At what biaxial strain in the (100) plane does the strain normal to the plane of SnSe (Pnma) come to -0.6 %, within 0.1 %? The runs below, done with rev-vdW-DF2 in VASP, answer this. Keep in mind that we can run it at -2.4, -1.2, +1.2 and +2.4 %, and at no other setting.

The first setting tried was +2.4 %, and it gave -1.1 %. Up to now the value is too low. It is known that a crystal that is stretched in a plane usually gets thinner across it. Following that, the search moves on to -1.2 %, where the result is 0.5 %.

Going by a straight line through the last two points, the target should be reached near +1.3 %. The nearest available setting, +1.2 %, gave -0.6 %. This result is close enough to -0.6 %, so no further runs are needed. The search took three runs in total.